Setting the lattice parameter c of RbV2SbO6 (I-42m) by means of pressure

The lattice parameter c of RbV2SbO6 (I-42m) depends on the pressure. The aim is a value of 7.823 Å, within 0.004 Å. The runs use SevenNet-0 in SevenNet 0.13.0. Calculations are available only at 0, 3, 6 and 9 GPa.

Run 1 is at 0 GPa and gives 7.658 Å. A value that is too low came from the first run. That run used a setting at the end of the range. The remaining candidates all lie on one side. 6 GPa comes next. The result is 7.811 Å. The last step went the right way but not far enough. The next run is at 9 GPa, further on. It gives 7.830 Å. No setting meets the tolerance. The target of 7.823 Å falls between the results for 6 GPa and 9 GPa. These two settings are neighbours. 9 GPa comes closest, at 7.830 Å. Linear interpolation puts the target at about 7.9 GPa.

All runs are collected in the following table. They appear in the order in which they were carried out.

```
pressure (GPa),c (Å)
0,7.658
6,7.811
9,7.830
```